Picking a crystal by its ionisation energy from films with (110) faces

Which of these 12 films with (110) faces has an ionisation energy of 5.350 eV, within 0.100 eV? We calculate the ionisation energy for one candidate at a time, using PBE in VASP. From earlier calculations we already know the band gap of each candidate. Here they are:

```
candidate,crystal structure,film,band gap (eV)
ZrTiO4(110),Pmc2_1,7.2 Å,3.415
Pb2SeS(110),P4/mmm,12.0 Å,1.141
CuBS2(110),I-42d,3.6 Å,2.120
ZnBeO2(110),I-42d,7.6 Å,2.588
MgSe(110),rock salt,3.9 Å,1.755
GaInN2(110),I-42d,5.1 Å,0.624
BaO(110),rock salt,6.0 Å,0.825
Na2Te(110),antifluorite,7.8 Å,1.847
TaAlO4(110),I4_1md,6.9 Å,3.376
GaCuSe2(110),I-42d,6.0 Å,0.775
CdSe(110),zinc blende,13.2 Å,1.111
CsKTe3(110),Cmc2_1,6.9 Å,1.096
```

Here is a helpful pattern from earlier results: among films with (110) faces, the band gap and the ionisation energy mostly rise together. So we let the band gap guide our choice.

First we calculate ZnBeO2(110) and get an ionisation energy of 6.229 eV. Since the result is too high, the next candidate should have a smaller band gap. We take CuBS2(110) (2.120 eV) and get 5.838 eV. A straight line through the last two results puts the target at a band gap of about 1.536 eV. Of the crystals left, MgSe(110) comes nearest, with 1.755 eV, and it gives 5.318 eV. We have found our crystal, so the search is finished.